# Single layers selected by electron affinity

Among 13 single layers, one with an electron affinity of 3.658 eV within 0.070 eV is sought. Candidates are calculated one after another using WC in SIESTA 5.4.2. The calculations start from structures that had already been relaxed with PBEsol.

Each candidate's band gap has been determined in earlier calculations. The values are as follows.

| candidate | band gap (eV) |
|---|---|
| Sn3Se4S2 | 0.88 |
| Ge5SnSe8S4 | 0.17 |
| MnPO3 | 1.27 |
| BiSbTeS2 | 1.13 |
| Bi2Sb2Te2SeS3 | 1.05 |
| SiAs | 1.59 |
| W3MoSe8 | 1.67 |
| WMoSe4 | 1.63 |
| SiP | 1.68 |
| Ge3Sn3Se8S4 | 0.39 |
| BiSbTeSeS | 1.02 |
| MoSe2 | 1.60 |
| WSe2 | 1.76 |

Earlier results for single layers show that those with a larger band gap mostly have a smaller electron affinity. This trend guides the choice of candidates. Ge3Sn3Se8S4 is taken first and gives 5.431 eV. As the result exceeds the target, the next candidate has a larger band gap. This is SiAs, at 1.59 eV, which gives 3.693 eV. This crystal is therefore the one sought, and the search ends.